Choosing the pressure that gives BaCaHf2O6 (P4/mmm) a wanted lattice parameter c

This search concerns BaCaHf2O6 (P4/mmm) and its lattice parameter c. The target is 4.066 Å, with a tolerance of 0.003 Å. The setting to vary is the pressure, and the runs use PBEsol in ABINIT. We can run calculations at the following settings only: 0, 3, 6 and 9 GPa.

The first run is at 0 GPa. It gives 4.108 Å. At this point the value is too high. The relevant fact is that pressure usually shortens the lattice parameters. This points to 6 GPa as the next setting. The run gives 4.064 Å. The result lies within the tolerance. The search took two runs in total.